The target for Ga7InAs7P (Cm) is a density of 4.85 g/cm³, within 0.01 g/cm³. The setting to find is the biaxial strain in the (001) plane, and PBE calculations in VASP are used for it. Only a fixed set of settings can be run here: 0, +1, +2 and +3 %.

At 0 %, the result is 5.00 g/cm³. The value so far is too high. Since stretching a crystal usually lowers its density, the next setting to try is +1 %. It gives 4.93 g/cm³.

The linear estimate from the last two runs is about +2.1 %. The closest available setting is +2 %, and it gives 4.86 g/cm³. Close enough to the target of 4.85 g/cm³. The search ends after three runs.

Every calculation mentioned above appears below, in running order.

```
strain (%)  density (g/cm³)
0                      5.00
1                      4.93
2                      4.86
```